Which pressure gives NbAlO4 (P-4m2) the lattice parameter a we want

Here's the question. At what pressure does the lattice parameter a of NbAlO4 (P-4m2) reach 3.36 Å, within 0.01 Å? We answer it with PBEsol calculations in Quantum ESPRESSO. The choices are 0, 5, 10 and 20 GPa. Those are the only settings we can run.

We start at 20 GPa. That gives 3.31 Å.

Right now we are too low. Here is the physics: pressure usually shortens the lattice parameters. That points to 5 GPa. The result is 3.36 Å.

This one is within the tolerance. So we are finished. It took two runs.